Among 15 films that contain phosphorus, we look for one with an ionisation energy of 6.19 eV, to within 0.06 eV. Each candidate is calculated in turn, with PBE0@PBE in GPAW 26.7.0. The geometries come from an earlier relaxation with PBE. Here is the band gap for each candidate, taken from earlier calculations.

\begin{tabular}{lrrr}
\hline
candidate & crystal structure & film & band gap (eV) \\
\hline
AlB2P3(110) & Cmc2\_1 & 5.2 Å & 2.263 \\
InP(110) & zinc blende & 10.5 Å & 2.279 \\
GaInAsP(11-20) & P3m1 & 8.3 Å & 2.617 \\
LiZnP(110) & half-Heusler & 6.1 Å & 2.245 \\
LiPS3(110) & C2/m & 11.3 Å & 3.983 \\
AlGa4P5(100) & – & 9 Å, Ga at the surface & 2.536 \\
AlP(11-20) & wurtzite & 7.8 Å & 3.322 \\
GaP(110) & zinc blende & 7.8 Å & 2.624 \\
GaAlP2(11-20) & P3m1 & 3.9 Å & 3.593 \\
Al4GaAs2P3(100) & Imm2 & 4.0 Å & 3.494 \\
Al2GaAsP2(11-20) & P3m1 & 3.9 Å & 3.474 \\
GaInP2(11-20) & R3m & 6.1 Å & 1.878 \\
AlGa2As2P(11-20) & P3m1 & 8.0 Å & 2.495 \\
Ga3As2P(100) & Imm2 & 6.0 Å & 1.724 \\
AlGa2P3(010) & Imm2 & 17.5 Å & 2.519 \\
\hline
\end{tabular}

Among films that contain phosphorus, a larger band gap mostly goes with a higher ionisation energy, according to earlier results. That helps us pick the next candidate.

Our first calculation, for LiZnP(110), gives 5.19 eV.

Since the result is below the target, we pick Al2GaAsP2(11-20), with a larger band gap of 3.474 eV. Result: 6.56 eV.

Going by a straight line through the last two points, a band gap of about 3.142 eV should hit the target. The nearest candidate left is AlP(11-20) (3.322 eV), giving 6.68 eV.

For AlP(11-20), the value went the wrong way despite the rule of thumb. Clearly the band gap does not decide everything, and the search continues. Since the result is above the target, we pick GaInAsP(11-20), with a smaller band gap of 2.617 eV. Result: 5.98 eV.

Drawing a straight line through the two latest results, we expect the target near a band gap of 2.829 eV. We take GaP(110) (2.624 eV) and get 6.16 eV.

This crystal meets the target, and we stop after five runs.